## Search over share of O replaced by N for a target lattice parameter a of Si3SnO8 (Cmmm)

Goal: the share of O replaced by N at which the lattice parameter a of Si3SnO8 (Cmmm) reaches 6.0513 Å, within 0.0010 Å. Calculations use SevenNet-l3i5+D3(BJ) in SevenNet. Calculations can be done for 0, 3.12, 6.25 and 12.5 % and for no other settings.

Run 1, at 6.25 %: 6.0542 Å.

The value lies above the target. A second run at 3.12 % should show the direction. It gives 6.0513 Å. This lies within the tolerance. The search ends.